## Locating a target elastic constant C44 among crystals of four elements

Calculations with PET-OMat-S in UPET are made for one candidate at a time, to find which of 12 crystals of four elements has an elastic constant C44 of 87.4 GPa within 3.0 GPa. Values of the mean nearest-neighbour distance, obtained in earlier calculations, are given for each candidate in the following table.

```
candidate	structure	mean nearest-neighbour distance (Å)
Sr2HfCrO6	P4/mmm	2.1178
KBaTi2O6	Fm-3m	2.1674
Mn2InNi4Sb	R-3m	2.5910
Zr2Ti2CN3	R3m	2.2049
Cr4AlPbC2	P-6m2	2.1997
Ni4CuAgSn2	R3m	2.5741
In2Ni3PBr	R3m	2.3530
Sr2NbVO6	P4/mmm	2.1694
MnZnSeS	R3m	2.6117
Cd3CoAgRu3	P4mm	2.7115
Li6VBr2Cl6	Fm-3m	2.5721
Cs2Mg2BiSb	P4mm	3.2895
```

Earlier results for crystals of four elements indicate that a larger mean nearest-neighbour distance mostly comes with a lower elastic constant C44, and the candidates are chosen with this in mind. For Cs2Mg2BiSb, taken first, the elastic constant C44 is found to be 8.9 GPa. The result falls short of the target, and a candidate with a smaller mean nearest-neighbour distance is therefore chosen, namely Cd3CoAgRu3 (2.7115 Å). It yields 46.7 GPa. As the value is too low, In2Ni3PBr is calculated next, its mean nearest-neighbour distance being smaller at 2.3530 Å. The result is 33.6 GPa. The value obtained for In2Ni3PBr does not follow the expected tendency and moves away from the target. The mean nearest-neighbour distance alone is thus not decisive, and the search proceeds. As the value is too low, Sr2HfCrO6 is calculated next, its mean nearest-neighbour distance being smaller at 2.1178 Å. The result is 86.9 GPa. With this result, the search is concluded. This crystal meets the target.